We looked among 9 films that contain silicon for one whose electron affinity came to 4.409 eV, within 0.070 eV, calculating one candidate after another with r2SCAN+rVV10 in VASP. All crystal structures had been relaxed beforehand using r2SCAN.

For each candidate, the band gap was known from previous calculations. These values are collected in the following table.

| candidate | crystal structure | film | band gap (eV) |
|---|---|---|---|
| SiSn(11-20) | wurtzite | 4.2 Å, H-capped | 2.95 |
| SiGe2(100) | Imma | 7.9 Å, H-capped | 1.42 |
| SiGeSn(11-20) | P3m1 | 6.2 Å, H-capped | 1.58 |
| Si5Sn(010) | Imm2 | 11.9 Å, H-capped | 0.78 |
| SiC(100) | Pmma | 9.0 Å | 0.32 |
| SiGe2C(11-20) | P3m1 | 3.5 Å | 0.19 |
| ZrSiO4(110) | I4_1/amd | 9.4 Å | 4.71 |
| MgSiN2(11-20) | R-3m | 7.1 Å | 1.73 |
| Si2GeSnC2(010) | Cm | 6.9 Å | 0.35 |

The choice of candidates drew on a pattern seen earlier in films that contain silicon: where the band gap was larger, the electron affinity was mostly smaller.

1. The first candidate was SiC(100), with an electron affinity of 4.153 eV.
2. The value was too low, pointing to a smaller band gap. The next candidate, SiGe2C(11-20) with 0.19 eV, gave 4.403 eV.

This crystal met the target, and the search ended there.